Question: at which biaxial strain in the (001) plane does the Fermi velocity of NiS (rock salt) reach 6.87 ×10⁵ m/s, within 0.01 ×10⁵ m/s? Calculations with PBEsol in GPAW are used to answer it. Only the following settings can be checked: -1, -0.5, 0, +0.5 and +1 %.

First, at 0 %: 6.99 ×10⁵ m/s. A second point is needed to find the direction, as the value is too high. At +0.5 % it is 6.93 ×10⁵ m/s. A straight line through the last two runs reaches the target at about +1.00 %. The nearest available setting is +1 %, which gives 6.87 ×10⁵ m/s. The result meets the target (6.87 ×10⁵ m/s) within tolerance. Search complete.